In this exercise we ask at which biaxial strain in the (0001) plane the band gap of Al2O3 (R-3c) reaches 6.76 eV, within 0.03 eV. We answer it with MS2 calculations in GPAW. Before these calculations, the crystal structures had been relaxed with PBEsol. For this exercise, a calculation can be done at -0.75, 0, +0.75 and +1.5 %, but not in between or beyond these values.

Run one is at +1.5 % and yields 6.13 eV.

We began at one end of the range and got a value below the target. The search can only continue in one direction now. Trying 0 % gives 6.61 eV.

Using a linear estimate through the last two points gives about -0.47 %. The nearest setting is -0.75 %, and there the value is 6.78 eV.

We are within the tolerance now, and the search stops.

The table below lists every run described above, in the order in which it was made.

```
strain (%)  band gap (eV)
1.5                  6.13
0                    6.61
-0.75                6.78
```